Task: among 15 crystals that contain silicon, locate one whose maximum zone-centre phonon frequency without LO shift lies within 30.00 cm⁻¹ of 1022.22 cm⁻¹. Each candidate gets its own r2SCAN calculation in the unnamed code.

Below, the table gives each candidate with its volume per atom from earlier calculations.

| candidate | volume per atom (Å³) |
|---|---|
| PdPtSi (half-Heusler) | 15.3 |
| Ta2SiGe (Pmm2) | 16.3 |
| CdSiAs2 (I-42d) | 23.9 |
| Pt2Si3 (P6_3/mmc) | 15.9 |
| YAl2Si2 (P-3m1) | 20.0 |
| Si2N2O (Cmc2_1) | 11.9 |
| TiSi3O8 (Cmmm) | 8.4 |
| Si7Ge (Pmm2) | 20.4 |
| VRuSi (half-Heusler) | 15.3 |
| Li2CdSiTe4 (I-42m) | 30.6 |
| HfSiGe2O8 (Pmmm) | 9.9 |
| Co2RuSi6 (P-3m1) | 13.3 |
| Si3N4 (P31c) | 10.4 |
| La2CdSiO6 (R-3) | 12.3 |
| Ti2SiGe (C2/m) | 15.2 |

The choice follows a trend from earlier results: in crystals that contain silicon, the volume per atom and maximum zone-centre phonon frequency without LO shift mostly move in opposite directions, so a larger volume per atom points to a lower maximum zone-centre phonon frequency without LO shift. Starting candidate CdSiAs2. Result: 385.27 cm⁻¹. Below target, so a smaller volume per atom is next: Si3N4 (10.4 Å³) gives 1037.14 cm⁻¹. That matches 1022.22 cm⁻¹, and the search ends with this crystal after two runs.